Which pressure gives Zn2SeS (P3m1) the wanted volume per atom

I search for the pressure at which the volume per atom of Zn2SeS (P3m1) comes to 21.26 Å³, accepting a deviation of 0.03 Å³. Each run is a PET-OMat-S calculation in UPET. Runs are only possible at 0, 0.5, 1, 1.5 and 2 GPa.

My first calculation is at 1 GPa, and the result is 21.56 Å³. 2 GPa is the next setting I try, because the value is too high and pressure lowers the volume per atom. It yields 21.24 Å³. This is within the tolerance, so the search ends here after two runs.